**Films that contain tellurium: search for a crystal with the required electron affinity**

The task was to find which of 13 films that contain tellurium has an electron affinity of 5.068 eV, within 0.070 eV. The electron affinity was calculated for one candidate at a time with HSE06@PBE in GPAW 26.7.0. Structural relaxation had been done separately, with PBEsol.

Earlier calculations had given the following values of band gap for the candidates.

| candidate | crystal structure | film | band gap (eV) |
|---|---|---|---|
| Ge3TeSeS(010) | Cm | 5.9 Å | 0.91 |
| SnPbTeSe(11-20) | R3m | 8.7 Å | 1.17 |
| ZnBeTeS(010) | Cm | 3.9 Å | 3.95 |
| Zn2Te3O8(001) | C2/c | 11.5 Å | 4.81 |
| NaLiGa2Te4(100) | I-4 | 6.8 Å | 2.07 |
| MgZn2Te2Se(010) | Imm2 | 4.3 Å | 2.62 |
| K4TeSe(11-20) | R-3m | 5.6 Å | 2.53 |
| MgCdTeS(11-20) | – | 8 Å, Te at the surface | 2.09 |
| Hg5Te3S2(110) | – | 12 Å, S at the surface | 0.48 |
| ZnTe(11-20) | wurtzite | 6.4 Å | 2.69 |
| Te3Se2O10(001) | – | 9 Å, Se at the surface | 3.81 |
| Zn3Te2S(11-20) | P3m1 | 4.1 Å | 3.47 |
| Zn2Cd2Te3S(11-20) | – | 9 Å, S at the surface | 2.15 |

Among films that contain tellurium, earlier data showed band gap and electron affinity mostly moving in opposite directions: a larger band gap usually meant a smaller electron affinity. Candidates were picked accordingly.

Run one was done for ZnBeTeS(010) and gave 2.482 eV.

Since the value fell short of the target, Hg5Te3S2(110) was chosen for its smaller band gap of 0.48 eV. The result was 5.079 eV.

The requirement was met, and no further crystals were examined.